# Share of Al replaced by Ga needed for a given lattice parameter a in Al2AsP (R3m)

Which share of Al replaced by Ga gives Al2AsP (R3m) a lattice parameter a of 6.830 Å, to within 0.001 Å? PET-MAD-S 1.6 runs in UPET settle this. Runs are possible only at the following settings: 0, 16.7, 66.7, 83.3 and 100 %.

A first run at 83.3 % yields 6.811 Å.

Too low. With one run the direction is unknown, so a second run is made at 16.7 %. It gives 6.826 Å.

The change was in the right direction but too small, so the next run is further on, at 0 %. It gives 6.830 Å.

The result is close enough to 6.830 Å, and the search is complete after three runs.